At what biaxial strain in the (001) plane is the density of SrLi3AlTe4 (P-43m) equal to 3.78 g/cm³, within 0.01 g/cm³? PET-OMat-S calculations in UPET 0.3.1 give the answer. The available settings are -2, -1, 0, +1 and +2 %, and no others can be run.

At +2 % the result is 3.66 g/cm³. So far the result is too low. Because stretching a crystal usually lowers its density, the search moves to 0 %, which gives 3.74 g/cm³.

The last two results, joined by a straight line, hit the target at about -1.0 %. A run at -1 %, the nearest setting, gives 3.78 g/cm³. Close enough to the target. Search finished after three runs.